Search over pressure for a target volume per atom of HfTi5Si6 (Pmmm)

The question was at which pressure the volume per atom of HfTi5Si6 (Pmmm) reached 13.281 Å³, within 0.080 Å³. I answered it with calculations using r2SCAN in VASP. The calculations could only be run at 0, 5, 10 and 20 GPa.

Starting at 0 GPa, I got 14.915 Å³. The result so far was too high, and pressure lowers the volume per atom. That pointed to 10 GPa as the next setting, which gave 13.951 Å³.

Drawing a straight line through the last two results put the target at roughly 17.0 GPa, so I ran the closest available setting, 20 GPa. It gave 13.235 Å³. That was within the tolerance of the target, so the search stopped there.